Among 8 point defects in crystals that contain gallium, a crystal with a maximum gap near the Fermi level of 1.66 eV, within 0.07 eV, is sought. Candidates are calculated one after the other with r2SCAN in VASP 6.6.1. For each candidate, the distance to the site's neighbours has been determined in earlier calculations. These values are collected in the table below.

| candidate | crystal structure | defect | mean distance to neighbours (Å) |
|---|---|---|---|
| MgScGaO4 | R3m | In-doped, cell of 28 atoms | 2.083 |
| Ga2Te5 | I4/m | Ge-doped, cell of 28 atoms | 2.748 |
| ScZnGaO4 | R3m | N-doped, cell of 28 atoms | 2.136 |
| GaIn3P4 | P-43m | Pb-doped, cell of 32 atoms | 2.714 |
| GaInTe2 | – | 25% Ge, sheet | 2.770 |
| Ga2CdSe4 | I-4 | Hg-doped, cell of 35 atoms | 2.657 |
| Al5GaAs2P4 | Cm | 8.33% C | 2.009 |
| Al2Ga3As2P3 | Cm | 16.7% Mg | 2.515 |

The selection is guided by a trend seen in earlier results for point defects in crystals that contain gallium: where the distance to the site's neighbours is larger, the maximum gap near the Fermi level is mostly smaller.

A first calculation was made for Ge-doped Ga2Te5, giving 0.63 eV. To bring the result up, a candidate with a smaller distance to the site's neighbours is needed. The next calculation is for Al2Ga3As2P3 with 16.7% Mg, with a distance to the site's neighbours of 2.515 Å, and gives 1.67 eV. Since this crystal meets the target, it is taken as the result of the search, which required two runs.